The aim here is to find the biaxial strain in the (0001) plane at which Zr2Ti5C3N4 (R3m) has a mean nearest-neighbour distance of 2.184 Å, within 0.002 Å, using r2SCAN calculations in VASP. The workflow supports runs at the following settings only: -1.2, 0, +1.2 and +2.4 %.

The search begins with a run at 0 %. The result is 2.170 Å. Because stretching a crystal usually moves its atoms apart and the current value is too low, the workflow selects +1.2 % as the next setting. It returns 2.184 Å. As this falls within the tolerance, the search is complete after two runs.